Which share of In replaced by Ga gives InS (single layer) a film height of 4.90 Å? The tolerance is 0.02 Å. Runs with MACE-MPA-0+D3(BJ) in MACE settle this. Each run must use one of the settings 0, 25, 50, 75 and 100 %.

Starting at 75 % gives a value of 4.86 Å.
This falls short of the target. A second setting is tried to see the trend. At 100 % the result is 4.62 Å.
The last step went the wrong way. The next run is on the other side, at 50 %. It gives 4.91 Å.
This value counts as a match for the target of 4.90 Å. The search ends here.
Interpolating between the runs gives about 55.0 % for exactly 4.90 Å.